Finding the biaxial strain in the (110) plane that gives Ga2BiAs (P-4m2) a chosen mean nearest-neighbour distance

In this search, the setting that changes is the biaxial strain in the (110) plane, and the goal is a mean nearest-neighbour distance of 2.5445 Å for Ga2BiAs (P-4m2), within 0.0010 Å. All runs use r2SCAN in GPAW. The calculations can only be carried out at a fixed set of settings, namely -2.25, -1.5, -0.75 and 0 %.

The first run, at 0 %, gives 2.5640 Å. It is known that stretching a crystal usually moves its atoms apart. Because the result obtained so far is too high, the next run uses -0.75 %, and it yields 2.5576 Å. A linear estimate from the last two runs puts the target near -2.29 %. The nearest setting we can use is -2.25 %, and it yields 2.5441 Å. The target of 2.5445 Å has now been reached closely enough, and the search finishes after three runs.